# Searching crystals that contain indium for a target formation energy

Which of 11 crystals that contain indium has a formation energy of -0.95 eV/atom, within 0.05 eV/atom? We calculate the formation energy one candidate at a time with PBE in GPAW. Below, every candidate appears with its known mean atomic mass.

```
candidate      structure  mean atomic mass (u)
In3Cu4Sn            Pmm2                 89.67
InCu2Sb             Pmma                 90.92
In8As7P               R3                 92.12
Zr4Zn2In2NiPd       Amm2                 89.04
InCu7O4             P2/m                 51.97
Al5In3O12             P1                 33.57
LiMg2In2Ir3        P-4m2                107.73
NbInS2O2            Cmmm                 50.64
Sc4AlInN6           Pmmn                 33.81
Zr4Hf3In            Pmm2                126.90
In3AsP2            I-4m2                 80.22
```

For crystals that contain indium, earlier results mostly pair a higher mean atomic mass with a higher formation energy. Candidates are picked with this in mind.

A first run on NbInS2O2 yields -1.32 eV/atom. Too low. Moving to a higher mean atomic mass, we try In3AsP2 (80.22 u) and get -0.25 eV/atom. A straight line through the last two results puts the target at a mean atomic mass of about 60.87 u. Of the candidates left, InCu7O4 comes nearest with 51.97 u, and it gives -0.39 eV/atom. In short, no crystal was found for the target of -0.95 eV/atom after three runs. Judging by the results and the search rule, the mean atomic mass should lie between 50.64 u and 51.97 u, and no candidate left untried lies there. The closest so far is NbInS2O2's -1.32 eV/atom.